The search covers 9 crystals that contain magnesium and looks for a shear modulus of 16 GPa, allowing 2 GPa. Candidates are calculated singly with MACE-MPA-0, using MACE. The following table gives the mean nearest-neighbour distance of the candidates, taken from calculations made earlier.

```
candidate    structure  mean nearest-neighbour distance (Å)
Mg2ZnCuO4       P4/mmm                                 2.12
MgSnSe2         P4/mmm                                 2.91
MgZn3Cd2S6        P31m                                 2.40
Mg6Te2SeS3        Pmm2                                 2.57
Mg3Zn2CdSe6       P31m                                 2.55
Mg2Ga3InO8        R-3m                                 2.02
MgAlGa3CdS8        R3m                                 2.45
Mg6TeS5           P3m1                                 2.50
Mg2ZnHgO4         Imm2                                 2.08
```

The choice is guided by earlier results for crystals that contain magnesium, where the shear modulus is mostly lower when the mean nearest-neighbour distance is larger.

Beginning with MgZn3Cd2S6, the workflow obtains a shear modulus of 23 GPa.

This is too high, so the next candidate should have a larger mean nearest-neighbour distance. The choice is Mg6TeS5, whose mean nearest-neighbour distance is 2.50 Å, and it gives 15 GPa.

Since the result lies within the tolerance around the target of 16 GPa, this crystal is the one sought, and the search is complete.